Which of the crystals of space group Pm has the wanted volume per atom

Among 8 crystals of space group Pm, we looked for one with a volume per atom of 22.520 Å³, allowing 0.500 Å³, and evaluated the candidates one by one with vdW-DF-cx in SIESTA.

The candidates and their known mean atomic mass are as follows.

```json
[
  {"candidate": "ZrHfTe3Se3", "mean atomic mass (u)": 111.18},
  {"candidate": "HfTi3Si4", "mean atomic mass (u)": 54.30},
  {"candidate": "Ge5Sn3", "mean atomic mass (u)": 89.91},
  {"candidate": "Ni4SiGe3", "mean atomic mass (u)": 60.09},
  {"candidate": "LiNbAlBiO6", "mean atomic mass (u)": 43.18},
  {"candidate": "ZrHf3Si3Ge", "mean atomic mass (u)": 97.95},
  {"candidate": "PtSnSe3S", "mean atomic mass (u)": 97.13},
  {"candidate": "Mg3Zn2CdS6", "mean atomic mass (u)": 42.37}
]
```

Among crystals of space group Pm, a higher mean atomic mass has mostly gone with a larger volume per atom in earlier results, and this guides which candidate to try.

For Ni4SiGe3, the first candidate, the volume per atom is 13.150 Å³. The value is below the target, and the next candidate therefore has a higher mean atomic mass. For PtSnSe3S, with 97.13 u, the result is 22.784 Å³. This lies within the tolerance around the target of 22.520 Å³, so this crystal is the one sought, found after two runs.